Among 16 crystals of space group C2/c, we seek a crystal whose minimum direct gap equals 4.88 eV to within 0.20 eV. Candidates are calculated one after the other with LDA, using SIESTA. The following table lists the candidates together with the mean atomic mass of each, already known.

| candidate | mean atomic mass (u) |
|---|---|
| SnF4 | 38.94 |
| MgGeO3 | 28.99 |
| BiO2 | 80.33 |
| Sc2AlN3 | 26.49 |
| Ta2O5 | 63.13 |
| LiMgBO3 | 15.01 |
| YTaO4 | 55.64 |
| V2O5 | 25.98 |
| Ca2In2O5 | 43.31 |
| Sc2GaN3 | 33.61 |
| ZrH4 | 19.05 |
| NaMgBO3 | 17.68 |
| MgSiO3 | 20.08 |
| Sc2InN3 | 41.13 |
| Nb2O5 | 37.97 |
| PdP2 | 56.12 |

Among crystals of space group C2/c, a higher mean atomic mass has mostly gone with a smaller minimum direct gap in earlier results, and the choice is made accordingly.

For Sc2AlN3, the first candidate, the calculation gives 1.41 eV. This is too low, so a crystal with a lower mean atomic mass is taken next: LiMgBO3, with a mean atomic mass of 15.01 u. It gives 4.90 eV. With this result the search among the crystals is complete, after two runs.